Matching a desired elastic constant C33 across crystals that contain silver

To find which of 12 crystals that contain silver reaches an elastic constant C33 of 207.68 GPa within 8.00 GPa, the candidates are calculated one after another with UPET at the PET-OMat-S level.

The formation energy of each candidate is known from earlier calculations and is listed in the following table.

```json
[
  {"candidate": "NiAgAu4Sn6", "structure": "P3m1", "formation energy (eV/atom)": -0.169},
  {"candidate": "Cs2CrAgCl6", "structure": "P-3m1", "formation energy (eV/atom)": -1.568},
  {"candidate": "KAgMo2C2", "structure": "P-6m2", "formation energy (eV/atom)": 0.466},
  {"candidate": "Al3AgPtRh", "structure": "P4mm", "formation energy (eV/atom)": -0.688},
  {"candidate": "GaAg3Pd3Sb", "structure": "R3m", "formation energy (eV/atom)": -0.141},
  {"candidate": "K3NaAg8", "structure": "P3m1", "formation energy (eV/atom)": -0.032},
  {"candidate": "Ni2Cu3Ag3", "structure": "P-6m2", "formation energy (eV/atom)": 0.273},
  {"candidate": "CoNi4AgSn2", "structure": "R3m", "formation energy (eV/atom)": 0.043},
  {"candidate": "NiAgIr2", "structure": "P3m1", "formation energy (eV/atom)": 0.225},
  {"candidate": "Li4InAgSn2", "structure": "R-3m", "formation energy (eV/atom)": -0.325},
  {"candidate": "AgPN2", "structure": "I-42d", "formation energy (eV/atom)": -0.083},
  {"candidate": "Co3Ag", "structure": "P-6m2", "formation energy (eV/atom)": 0.246}
]
```

Earlier results for crystals that contain silver show that those with a higher formation energy mostly have a higher elastic constant C33, and this trend guided the choice of candidates.

Beginning with NiAgIr2, one obtains an elastic constant C33 of 306.02 GPa.

Because the last value is too high, Li4InAgSn2 is chosen next for its lower formation energy of −0.325 eV/atom, yielding 83.14 GPa.

A straight line through the last two points indicates a formation energy of about −0.018 eV/atom, and K3NaAg8, whose formation energy of −0.032 eV/atom is the nearest among the rest, returns 47.67 GPa.

That K3NaAg8 moves the result away from the target shows the limits of the rule of thumb, since the formation energy is not all that counts. Because the last value is too low, CoNi4AgSn2 is chosen next for its higher formation energy of 0.043 eV/atom, yielding 211.82 GPa.

CoNi4AgSn2 meets the target with 211.82 GPa, after four runs.